Among 9 crystals that contain indium I want to find one with a minimum direct gap of 1.162 eV, within 0.030 eV. The minimum direct gap is computed with r2SCAN in GPAW 26.7.0 for one candidate after another. The table below lists the volume per atom of every candidate, taken from earlier calculations.

```json
[
  {"candidate": "KHf2InO6 (P4/mmm)", "volume per atom (Å³)": 13.5},
  {"candidate": "GaInN2 (R-3m)", "volume per atom (Å³)": 11.0},
  {"candidate": "InTlAg2S4 (I-4)", "volume per atom (Å³)": 25.2},
  {"candidate": "Al2InBP4 (P3m1)", "volume per atom (Å³)": 19.6},
  {"candidate": "InP (zinc blende)", "volume per atom (Å³)": 25.7},
  {"candidate": "AlIn3As4 (P-43m)", "volume per atom (Å³)": 26.8},
  {"candidate": "Lu2ScInN4 (I-4m2)", "volume per atom (Å³)": 12.7},
  {"candidate": "AlInTlAs3 (Cm)", "volume per atom (Å³)": 27.0},
  {"candidate": "GaIn2As3 (Imm2)", "volume per atom (Å³)": 26.4}
]
```

Earlier results tell me that, for crystals that contain indium, the minimum direct gap mostly goes down when the volume per atom goes up. This guides which candidate I try next.

Starting with Lu2ScInN4, I get 1.056 eV. That is too low, so I turn to a crystal with a smaller volume per atom: GaInN2, at 11.0 Å³. It gives 1.172 eV. This is close enough to the target of 1.162 eV, so I stop here with this crystal after two runs.